Calculations with PBE in CP2K 2026.2 determine the strain along [100] under uniaxial stress at which TiNbMo2 (Imm2) has a mean nearest-neighbour distance of 2.725 Å, to within 0.001 Å. The available settings are limited to -1.6, -0.8, 0, +0.8 and +1.6 %.

The first run, at 0 %, gives 2.720 Å. The value is too low. Since stretching a crystal usually moves its atoms apart, the next setting is +1.6 %, which gives 2.726 Å. The result lies within tolerance. Total: two runs.